Using PBE in VASP 6.6.1, we searched for the thickness of a film with (110) faces giving a minimum direct gap of 1.42 eV for AlP (zinc blende), to within 0.04 eV. The search was limited to the settings for which runs were possible, namely 5.8, 9.7, 13.6 and 17.5 Å.

A first run at 5.8 Å gave 0.58 eV. Because the first run, at an extreme setting, already gave a value that was too low, the search could only move in one direction. 13.6 Å came next and gave 1.43 eV. It was within the tolerance, so the search stopped there.